Using PBE in GPAW, we determine the pressure at which Al2PBr (R-3m) attains a mean nearest-neighbour distance of 2.6361 Å, to within 0.0010 Å. We compute this quantity only at 0, 0.5, 1, 1.5 and 2 GPa.

The search begins at 2 GPa, which yields 2.6261 Å. The value so far is too low. Since pressure usually brings the atoms closer together, the next run uses 1.5 GPa, which gives 2.6332 Å. Moving further, to 1 GPa, gives 2.6407 Å, as the previous step went the right way but stopped short of the target. The search ends without a match. Setting 1.5 GPa gives the closest result, 2.6332 Å, while the target of 2.6361 Å falls between the values for 1 GPa and 1.5 GPa. Interpolating linearly, we estimate that the target corresponds to about 1.31 GPa.